For HfTiPb2O6 (P4mm), the biaxial strain in the (110) plane is varied until the in-plane stress comes within 0.4 GPa of −2.9 GPa. All runs use PBEsol in VASP 6.6.1. The choice of setting is limited to -1.6, -0.8, +0.8 and +1.6 %.

The search starts at −1.6 %. The result there is −4.2 GPa. The value so far is too low. It is known that more stretching needs more tensile stress. The next setting is therefore +0.8 %. It gives 1.7 GPa. A straight line through the last two runs reaches the target at about −1.07 %. The nearest available setting is −0.8 %. It gives −2.0 GPa. The target of −2.9 GPa is bracketed by −1.6 % and −0.8 %. These are adjacent settings. Neither result lies within the tolerance. −0.8 % gives the closest value, −2.0 GPa. On a straight line between the two, the target is reached at about −1.13 %.